The task is to find the biaxial strain in the (001) plane at which the mean nearest-neighbour distance of GaN (zinc blende) reaches 1.9613 Å, within 0.0010 Å. Calculations with Stillinger-Weber in LAMMPS answer it. Settings are fixed in advance. They are 0, +1, +2 and +3 %, and runs are possible at these only.

A first calculation at 0 % gives 1.9538 Å. The value so far is too low. It is known that stretching a crystal usually moves its atoms apart. The next setting is therefore +1 %. It gives 1.9608 Å. This lies within the tolerance. The search took two runs.